### Finding a target volume per atom for TiTaNbC3 (I4mm) by varying the strain along [110] under uniaxial stress

Using r2SCAN in VASP, we calculate the volume per atom of TiTaNbC3 (I4mm) at several settings of the strain along [110] under uniaxial stress, looking for the one that gives 10.868 Å³ within 0.007 Å³. Runs are available at -1, -0.5, 0, +0.5 and +1 % and at no other settings.

Our starting point is 0 %, which gives 10.891 Å³. The result is too high, and stretching a crystal usually gives it more volume. Following that, we choose −1 % for the next run and obtain 10.819 Å³. The straight line through our last two points crosses the target near −0.32 %. Running at −0.5 %, the closest setting, gives 10.855 Å³. No setting reaches the target within the tolerance. The target of 10.868 Å³ lies between the results for the neighbouring settings −0.5 % and 0 %, but neither result is close enough. The closest is −0.5 %, with 10.855 Å³. A straight line between the two results reaches the target at about −0.32 %.